Which pressure gives SnO2 (rutile) the band gap we want?

At which pressure does the band gap of SnO2 (rutile) reach 3.175 eV, within 0.030 eV? We answer this with HSE06@PBE calculations in GPAW. Before these calculations, all structures were relaxed with PBEsol. In this exercise, calculations are limited to 0, 4, 8 and 12 GPa.

Our first run is at 4 GPa. The result is 2.959 eV. Too low so far. Since one run says nothing about the direction, we add a run at 0 GPa. It gives 2.726 eV. A straight line through the last two runs reaches the target at about 7.7 GPa. The nearest available setting is 8 GPa, which gives 3.178 eV. That is close enough: 8 GPa gives 3.178 eV, within the tolerance. The search is finished after three runs.